At which biaxial strain in the (0001) plane does the density of YSc2In2N5 (R-3m) come to 6.293 g/cm³, within 0.010 g/cm³? Calculations with PET-OMAD-S in UPET 0.3.1 answer this. Runs are available only at the following settings: -0.8, 0, +0.8 and +1.6 %.

At 0 %, the starting point, the result is 6.444 g/cm³. So far the result is too high. It is known that stretching a crystal usually lowers its density, which points the search toward +1.6 %. That run gives 6.299 g/cm³. That is within the tolerance of the target, so the search ends after two runs in total.